## A numerical search through crystals of space group I4mm for a wanted minimum optical phonon frequency

Aim: a crystal among 11 crystals of space group I4mm with a minimum optical phonon frequency of 153.2 cm⁻¹, within 3.0 cm⁻¹. Method: PET-OMat-S in UPET 0.3.1, one candidate at a time.

Before starting, I collect the known bulk modulus of each candidate from earlier calculations in a table.

```
candidate  bulk modulus (GPa)
CoPtRuSi6               156.1
CoNiRuSi6               149.6
CoNiPtSi6               146.7
CoPdRuSi6               143.8
Fe2Co2Au3               148.8
NiIrRu                  264.0
HfTiNbN3                259.5
NbCrWSi6                187.7
Fe2Ni2Ru                177.3
TiTaNbC3                281.3
NiRhRu                  241.5
```

In earlier results for crystals of space group I4mm, the ones with a higher bulk modulus have mostly shown a higher minimum optical phonon frequency. This guides which candidate I try next.

Run 1: Fe2Co2Au3, with a minimum optical phonon frequency of 45.8 cm⁻¹.

Too low. The next candidate has a higher bulk modulus: TiTaNbC3 (281.3 GPa). The result is 154.5 cm⁻¹.

This crystal is the one I was looking for, so the search ends here.